### Tuning the volume per atom of CdSnF6 (R-3) by biaxial strain in the (0001) plane

We want to find the biaxial strain in the (0001) plane at which CdSnF6 (R-3) has a volume per atom of 15.439 Å³, within 0.020 Å³. The runs are done with vdW-DF2, using SIESTA 5.4.2. We should keep in mind that runs can only be made at the following settings: -1.5, -0.75, 0, +0.75 and +1.5 %.

We begin at 0 % and obtain 15.204 Å³.

The value so far is too low. Since stretching a crystal usually gives it more volume, the next setting should lie on the side this indicates, and so we take +1.5 %, which gives 15.446 Å³.

This result is within the tolerance, so the search is finished.